Screening of films with (001) faces that contain bismuth for surface energy

Which of 8 films with (001) faces that contain bismuth has a surface energy of 0.513 J/m², within 0.010 J/m²? The surface energy is calculated for one candidate at a time with r2SCAN in VASP. Earlier calculations give the following mean nearest-neighbour distances for the candidates.

| candidate | crystal structure | film | mean nearest-neighbour distance (Å) |
|---|---|---|---|
| Ni3Sn2Bi2(001) | C2/m | 5.2 Å | 2.5806 |
| LuBi(001) | rock salt | 12.3 Å | 3.0646 |
| BiVO4(001) | I4_1/a | 5.8 Å | 1.8157 |
| NaBiF6(001) | Fm-3m | 8.6 Å | 2.0357 |
| BiS2(001) | C2/m | 13.2 Å | 2.4011 |
| LaBi(001) | rock salt | 9.8 Å | 3.2774 |
| CaBi2(001) | Cmcm | 9.0 Å | 3.1245 |
| BiPO4(001) | Cmcm | 10.8 Å | 1.6656 |

In earlier results for films with (001) faces that contain bismuth, those with a larger mean nearest-neighbour distance mostly showed a higher surface energy. Candidates are chosen with this in mind.

The first calculation, of CaBi2(001), yields 0.477 J/m².

Since the value is too low, LaBi(001) follows, with its larger mean nearest-neighbour distance of 3.2774 Å. The result is 0.513 J/m².

The search ends here, as this crystal fulfils the requirement.